At which biaxial strain in the (0001) plane does the density of GaS (P6_3/mmc) reach 4.196 g/cm³, within 0.010 g/cm³? Calculations with PBEsol+D3(BJ) in GPAW 26.7.0 answer the question. Calculations are available only at -1.5, 0, +1.5 and +3 %.

The calculation at +1.5 %, the first in the series, gives 4.012 g/cm³. The value found up to this point is too low. Stretching a crystal usually lowers its density, so the search moves to -1.5 %, where the result is 4.191 g/cm³. That is close enough to the target of 4.196 g/cm³, and the search stops here.